## A worked search: matching a target elastic constant C33 among crystals that contain tungsten

We want to find, among 9 crystals that contain tungsten, a crystal with an elastic constant C33 of 368.2 GPa, allowing 20.0 GPa either way. The elastic constant C33 is calculated for one candidate after another with PET-OMat-S in UPET. The following table collects the formation energy of each candidate from earlier calculations.

\begin{tabular}{lrr}
\hline
candidate & structure & formation energy (eV/atom) \\
\hline
Ti3W5 & R32 & 0.04 \\
TaNbWC3 & P3m1 & -0.31 \\
Ti3VWC5 & R3m & -0.64 \\
VWSi3Ge & P4mm & -0.28 \\
Cr7W6 & R-3m & 0.07 \\
V4WCN4 & P3m1 & -0.89 \\
TiWGe & P-62m & -0.28 \\
ZrWN2 & P-3m1 & -0.80 \\
WN & wurtzite & -0.17 \\
\hline
\end{tabular}

Earlier results tell us something helpful about crystals that contain tungsten: those with a higher formation energy mostly have a lower elastic constant C33. We let this guide the search.

1. To begin, we take Ti3VWC5, which gives 473.8 GPa.
2. To bring the value down toward the target, we try TaNbWC3, with a higher formation energy of -0.31 eV/atom. The result is 475.6 GPa.
3. This is a reminder that a rule of thumb can fail: TaNbWC3 took us further from the target. The formation energy is not the only factor, so we keep searching. We are above the target, so we go to WN, whose formation energy of -0.17 eV/atom is higher. This gives 723.6 GPa.
4. With WN, the search moved away from the target despite the rule of thumb. The formation energy does not decide everything, and we continue. We are above the target, so we go to Cr7W6, whose formation energy of 0.07 eV/atom is higher. This gives 377.8 GPa.

This is within the tolerance of the target, so this crystal is the one we were looking for.